# Finding the biaxial strain in the (0001) plane that gives In2O3 (R-3c) a chosen band gap

We want to find the biaxial strain in the (0001) plane at which the band gap of In2O3 (R-3c) comes to 0.705 eV, to within 0.020 eV, and use PBE calculations in VASP for this purpose. It is worth keeping in mind that the runs are limited to a fixed set of settings, namely -2, -1, +1 and +2 %.

We start at +1 % and obtain 0.835 eV.

Too high, then. To learn which way to go, a second run is made at -1 %, and it gives 1.021 eV.

From a straight line through the two latest points, the target should lie near +2.4 %. The closest setting available, +2 %, yields 0.718 eV.

With this value inside the tolerance, the search is complete after three runs.

The following table summarises the runs made, keeping the order in which they were done.

| strain (%) | band gap (eV) |
|---|---|
| 1 | 0.835 |
| -1 | 1.021 |
| 2 | 0.718 |